Search for a specific shear modulus among crystals of space group I4mm

To find a shear modulus of 30.2 GPa, within 2.0 GPa, among 9 crystals of space group I4mm, I ran PBE calculations in VASP for one candidate after another. For each candidate, the mean nearest-neighbour distance from earlier calculations is as follows.

<table>
<tr><th>candidate</th><th>mean nearest-neighbour distance (Å)</th></tr>
<tr><td>Sr4H4BrCl3</td><td>2.7110</td></tr>
<tr><td>SrTi2PbO6</td><td>2.0279</td></tr>
<tr><td>La4BiSb</td><td>3.3465</td></tr>
<tr><td>BaSr3Cl4F4</td><td>2.7395</td></tr>
<tr><td>Ca4BiSbO</td><td>2.7303</td></tr>
<tr><td>MnFeNi</td><td>2.4428</td></tr>
<tr><td>YSc2In2N5</td><td>2.2810</td></tr>
<tr><td>BaLaGaO4</td><td>2.1817</td></tr>
<tr><td>YbNi2SiGe</td><td>2.4663</td></tr>
</table>

Earlier results for crystals of space group I4mm show that those with a larger mean nearest-neighbour distance mostly have a lower shear modulus, and this is used to guide the choice of candidates.

Starting with MnFeNi, the result is 65.7 GPa. That is too high, so the next candidate should have a larger mean nearest-neighbour distance: Ca4BiSbO, at 2.7303 Å. It gave 29.4 GPa. With this result, the crystal sought has been found, after two runs.